The aim is to find the biaxial strain in the (0001) plane at which Ge2Sb2Te5 (P-3m1) has a minimum direct gap of 0.217 eV, to within 0.005 eV. The runs use PBE in GPAW. The geometries were taken from an earlier relaxation with rev-vdW-DF2. Only the settings 0, +1.5, +3 and +4.5 % are available, so the search is limited to these values.

First setting: 0 %. Result: 0.280 eV. The value from the first run, made at the extreme setting, is too high. With only one direction left, we take +1.5 % next. The result is 0.269 eV.

The step helped but was too small. A run further along, at +4.5 %, gives 0.177 eV. The linear estimate from the last two runs puts the target near +3.2 %. We run at +3 %, the closest setting available, and get 0.219 eV. That meets the target: at +3 % the value is 0.219 eV. This took four runs.